The aim is to find, among 11 crystals that contain molybdenum, a crystal whose Young's modulus is 276 GPa, to within 6 GPa. Candidates are calculated one after the other using PET-MAD-S 1.6 in UPET. From earlier calculations, the candidates have the following values of formation energy.

```
candidate          formation energy (eV/atom)
Pd3Mo (I4/mmm)                        −0.0215
Nb2WMo (Cmm2)                         −0.0309
AlMo3 (Immm)                          −0.1540
NbMo3 (R-3m)                          −0.0429
Nb2Mo3 (I4/mmm)                       −0.0468
Ta2W2MoN5 (P3m1)                      −0.6685
VMoSi3Ge (Amm2)                       −0.3096
NbRuMoC (P-6m2)                       −0.2012
TiWMoC2 (R3m)                         −0.3186
NbW2Mo3 (C2/m)                        −0.0297
TiTa2MoSi8 (Pmm2)                     −0.3335
```

Among crystals that contain molybdenum, a higher formation energy has mostly gone with a lower Young's modulus in earlier results. That is a useful guide for picking the next candidate.

1. The first candidate is NbMo3, and its Young's modulus comes out as 215 GPa.
2. Since the result is below the target, a crystal with a lower formation energy comes next. VMoSi3Ge, at −0.3096 eV/atom, gives 365 GPa.
3. Drawing a straight line through the two latest results, the target should lie near a formation energy of −0.1514 eV/atom. The closest remaining candidate is AlMo3 (−0.1540 eV/atom), which yields 265 GPa.
4. A linear estimate based on the last two results gives a formation energy of about −0.1711 eV/atom. Since NbRuMoC is nearest among those left, at −0.2012 eV/atom, it is calculated next and gives 274 GPa.

That is close enough to 276 GPa, which makes this the crystal the search was after.